For In3Os (P4_2/mnm), we looked for the share of Os replaced by Fe at which the reflectance at 589 nm was 44.7 %, give or take 0.3 %. We ran r2SCAN in VASP at one setting after another. We could only run calculations at 0, 25, 50 and 100 %, so we limited the search to these settings.

The first run, at 25 %, gave 46.3 %.

The result was too high. With only one point we could not know which way to go, so a second run at 0 % followed. It gave 44.8 %.

That result fell within the tolerance of the target, and we ended the search after two runs.